Our task is to find the biaxial strain in the (111) plane for which the volume per atom of Mg3NF3 (Pm-3m) comes to 11.04 Å³, allowing a deviation of 0.03 Å³. The calculations are done with PBE in SIESTA. Only a fixed set of settings is available for the runs, namely -1.2, 0, +1.2 and +2.4 %.

We begin at +2.4 % and obtain 11.68 Å³. The result so far is too high. Since stretching a crystal usually gives it more volume, the next setting should lie on the side that corrects this, so we ran +1.2 %, which gave 11.47 Å³. A straight line through the last two runs reaches the target at about −1.3 %. The nearest available setting is −1.2 %, which gives 11.04 Å³. That is close enough to the target of 11.04 Å³, and no further runs were needed. In total the search took three runs.